# Finding the biaxial strain in the (100) plane at which MgZn2O3 (Cm) reaches a target mean nearest-neighbour distance

At which biaxial strain in the (100) plane does the mean nearest-neighbour distance of MgZn2O3 (Cm) come to 1.984 Å, within 0.001 Å? This was determined from PBEsol calculations in VASP. Within this study, runs can be made at 0, +1.2, +2.4 and +3.6 % and at no other setting.

We started at 0 %, which gives 1.970 Å. At this stage the result was too low. It is known that stretching a crystal usually moves its atoms apart, so +1.2 % was chosen next, giving 1.977 Å.

The linear estimate from the last two runs is about +2.4 %. Choosing the nearest setting, +2.4 %, gives 1.984 Å. Since this result is within the tolerance, no further runs were needed. In total, the search took three runs.

A full record of the runs, kept in the order of execution, is given in the table below.

```
strain (%)  mean nearest-neighbour distance (Å)
0                                         1.970
1.2                                       1.977
2.4                                       1.984
```